## The transverse strain of ZnSiO3 (Ibam) as a function of the strain along [010] under uniaxial stress

The question is at which strain along [010] under uniaxial stress the transverse strain of ZnSiO3 (Ibam) reaches -0.412 %, within 0.040 %. Calculations with PBEsol in VASP provide the answer. Calculations are available only at -1, -0.5, +0.5 and +1 %, so the search is confined to these settings.

At +0.5 %, the initial run yields -0.206 %.
It is known that a crystal that is stretched in one direction usually shrinks across it. As the result so far was too high, the search continued with +1 %, yielding -0.415 %.
This lies within the tolerance, and the search ended there.